# Matching a wanted Young's modulus among crystals that contain molybdenum

This section looks for one among 15 crystals that contain molybdenum with a Young's modulus of 258.25 GPa, within 20.00 GPa. Candidates are calculated one at a time with PBEsol in the unnamed plane-wave code. Earlier calculations give the mean nearest-neighbour distance for every candidate. They are listed below.

```
candidate          mean nearest-neighbour distance (Å)
ZrNb2MoN4 (P-6m2)                               2.1772
MoC (WC type)                                   2.1806
TaMo2 (P4/mmm)                                  2.7372
Ti4MoN5 (C2/m)                                  2.0762
MoP2 (Cmc2_1)                                   2.2643
TiCu2Mo (Pmmm)                                  2.5813
TiMoN2 (P6_3/mmc)                               2.1334
Ti2MoCN2 (I4mm)                                 2.0854
RuMoSiC (P3m1)                                  2.2243
NbMo (P2_1/m)                                   2.7273
TiPt2Mo5 (P-4m2)                                2.5302
VMoGe4 (Cmme)                                   2.6435
CuMo (P4/mmm)                                   2.5617
TaWMo2P4 (Pmm2)                                 2.4501
NaMoSO (R3m)                                    2.2663
```

For crystals that contain molybdenum, a larger mean nearest-neighbour distance mostly goes with a lower Young's modulus. The search uses this as a guide.

1. The search starts with TaWMo2P4. It gives 350.89 GPa.
2. This is too high. So the next candidate should have a larger mean nearest-neighbour distance. It is TiCu2Mo, with a mean nearest-neighbour distance of 2.5813 Å. It gives 164.07 GPa.
3. On a straight line through the last two points, the target lies at a mean nearest-neighbour distance of about 2.5152 Å. TiPt2Mo5, with 2.5302 Å, is nearest among those left. Its result is 262.13 GPa.

This crystal fits. Three runs were made in all.